Among 10 crystals that contain platinum, we look for a Young's modulus of 210.91 GPa, within 6.00 GPa, by computing one candidate at a time with MACE-MPA-0 in MACE. Earlier calculations give the following values of volume per atom for the candidates.

```
candidate      structure  volume per atom (Å³)
Fe3Ni4Pt          P4/mmm                11.972
ZnAgPt2           P4/mmm                15.658
Zr2NiPtSn2           R3m                20.605
Pt6SiGe2             P-6                15.488
Fe2Ni3Pt          P4/mmm                12.244
Co2PtSi6            Immm                13.975
CoPdPt2Si2Ge2         Pm                14.985
TiPtRu2Si4            Pm                14.482
Pt2SeO            P4/mmm                15.506
BaMgPt6O8           Pm-3                12.680
```

The choice of candidates follows a trend seen in earlier results for crystals that contain platinum. In these, a larger volume per atom usually comes with a lower Young's modulus.

Pt2SeO comes first, with a calculated Young's modulus of 41.87 GPa.

The value falls short of the target. We therefore choose Fe3Ni4Pt, whose volume per atom is smaller at 11.972 Å³, and obtain 231.95 GPa.

A linear estimate from the last two results places the target near a volume per atom of 12.363 Å³. The nearest remaining candidate, Fe2Ni3Pt with 12.244 Å³, yields 207.92 GPa.

The calculation for Fe2Ni3Pt gives 207.92 GPa and thus meets the target.